Here the question is at which biaxial strain in the (001) plane the in-plane stress of CoNi4Si10 (Immm) comes to −5.487 GPa (within 0.500 GPa). Calculations with PET-OMat-S in UPET provide the answer. Runs are available at -2.4, -1.2, +1.2 and +2.4 % and at no other settings.

Our first calculation was done at −1.2 %. It yields −2.574 GPa.

The value so far is too high. Since more stretching needs more tensile stress, the next run moved to −2.4 %, which gave −5.703 GPa. The result falls within the tolerance, so this setting is the one we keep.